We determine, through calculations with PBEsol in the unnamed plane-wave code, the pressure at which the density of NiSi (Pnma) equals 6.395 g/cm³ within 0.030 g/cm³. Because the runs could be performed only at 0, 5, 10, 15 and 20 GPa, the search for the wanted value is restricted to these settings.

The search opens with a run at 0 GPa, which gives 6.106 g/cm³. The value so far was too low. Because pressure raises the density, the next run used 10 GPa, which gave 6.414 g/cm³. The result falls within the tolerance, which ends the search after two runs. Between the calculated points, a value of exactly 6.395 g/cm³ would correspond to about 9.38 GPa.